Matching a target minimum direct gap within crystals of space group Cm

Our aim is a crystal with a minimum direct gap of 0.91 eV, within 0.04 eV, among 8 crystals of space group Cm. We calculate candidates one after the other with LAK in VASP. The crystal structures come from an earlier relaxation with r2SCAN+D3(BJ).

We already know the mean atomic mass of all candidates, as the following table shows.

| candidate | mean atomic mass (u) |
|---|---|
| Zr2HfSnS8 | 61 |
| GeSnBi4Te8 | 146 |
| Sb4Te4SeS | 111 |
| WMo2Se3S3 | 79 |
| Mo4Se5S3 | 73 |
| Mo4TeSe4S3 | 77 |
| Pt2Sn2SeS7 | 78 |
| BiSbTe2Se | 133 |

Earlier results for crystals of space group Cm show that those with a higher mean atomic mass mostly have a smaller minimum direct gap, and this guides the choice. We start with GeSnBi4Te8, which gives 0.32 eV. To bring the value up, we take BiSbTe2Se, a crystal with a lower mean atomic mass of 133 u. The result is 0.56 eV. The linear estimate through the last two points is a mean atomic mass of 114 u. The nearest candidate still open is Sb4Te4SeS, with 111 u. The result is 0.59 eV. Too low. We therefore turn to WMo2Se3S3, whose mean atomic mass is lower at 79 u, and obtain 1.56 eV. This report ends the search with no match. The results and the search rule narrow the mean atomic mass of the wanted crystal to a range from 79 u to 111 u. The candidates we have not yet tried all lie outside that range. Of the results we have, Sb4Te4SeS's 0.59 eV comes closest.